To find the crystal among 8 crystals that contain selenium whose effective hole mass is 1.4 mₑ, within 0.1 mₑ, the candidates were calculated one by one with GPAW 26.7.0 with local orbitals at the LDA level. All calculations were done on structures that had previously been relaxed with r2SCAN+rVV10.

From earlier calculations, the minimum direct gap is available for every candidate, as shown in the following table.

```
candidate,structure,minimum direct gap (eV)
Ge2TeSe,Pmc2_1,0.7
Pb8Te3Se4S,Pm,0.3
Ge3SnTeSe3,Pm,0.6
Ge4Se3S,Pm,0.9
SnPbSeS,Amm2,0.6
Sn8Te3Se4S,Pm,0.7
GeSnSe2,Pm,0.9
Ge8Te3Se4S,Pm,0.7
```

Previous results for crystals that contain selenium reveal a tendency for a larger minimum direct gap to accompany a larger effective hole mass, and the candidates were chosen with this in mind. Starting with Ge8Te3Se4S, the effective hole mass comes out as 0.6 mₑ. As this is too low, a crystal with a larger minimum direct gap was needed, so Ge4Se3S (minimum direct gap of 0.9 eV) came next and gave 1.4 mₑ. This meets the target: Ge4Se3S gives 1.4 mₑ, after two runs in total.